At what strain along [0001] under uniaxial stress would the band gap of ZnCdSeS (P3m1) reach 0.342 eV, within 0.010 eV? Calculations with LDA in CP2K were used to find out. Only a fixed set of settings was available for the simulations: 0, +1.2, +2.4 and +3.6 %.

The first run, at 0 %, gave 0.489 eV. The first run had used the setting at one end of the range, and its value came out too high. That left only settings on one side, so the next run used +1.2 %, which gave 0.422 eV. According to a linear estimate from the last two points, the target lay at about +2.6 %. The run at +2.4 %, the nearest setting, gave 0.343 eV. The value was within the tolerance of the target, which ended the search after three runs.

The table that follows records all the runs in the order they took place.

| strain (%) | band gap (eV) |
|---|---|
| 0 | 0.489 |
| 1.2 | 0.422 |
| 2.4 | 0.343 |